The search covers 14 crystals of space group P4/mmm. Mean nearest-neighbour distance is calculated successively with WC in SIESTA until a value within 0.04 Å of 2.23 Å is found.

Mean atomic mass of the candidates, known in advance:

| candidate | mean atomic mass (u) |
|---|---|
| NbPb2SbO6 | 72.51 |
| Cs2AgSbI6 | 125.69 |
| BaNb2PbO6 | 62.63 |
| TiNiSi2 | 40.68 |
| Mg2ZrSnO6 | 35.45 |
| SnSb | 120.23 |
| LiCu4Bi2P | 88.76 |
| BaSrTi2O6 | 41.67 |
| SrCaF4 | 33.95 |
| Hf2CN | 95.75 |
| In4AgAu | 127.35 |
| SrMgF4 | 31.32 |
| NiRuGe2 | 76.26 |
| TiIn | 81.34 |

Among crystals of space group P4/mmm, a higher mean atomic mass has mostly gone with a larger mean nearest-neighbour distance in earlier results, and the search uses this.

LiCu4Bi2P is calculated first. Result: 2.48 Å.

Since the value is above the target, BaNb2PbO6 is chosen for its lower mean atomic mass (62.63 u). Result: 2.20 Å.

The result matches 2.23 Å, so this crystal is the one sought. The search ends after two runs.